The density of ReMo4 (C2/m) as a function of biaxial strain in the (001) plane

The question for ReMo4 (C2/m) is at which biaxial strain in the (001) plane its density reaches 12.27 g/cm³, within 0.01 g/cm³. We answer it with PBEsol calculations in SIESTA. The calculations can only be run at the following settings: -1, -0.5, 0, +0.5 and +1 %.

A first calculation at 0 % yields 12.40 g/cm³. As stretching a crystal usually lowers its density, and the present value is too high, the search moves towards +0.5 %. With this setting we obtain 12.34 g/cm³. Drawing a straight line through the last two results, we expect the target near +1.08 %. We run the closest available setting, +1 %, and obtain 12.27 g/cm³. This result is close enough to the target of 12.27 g/cm³, and the search stops after three runs.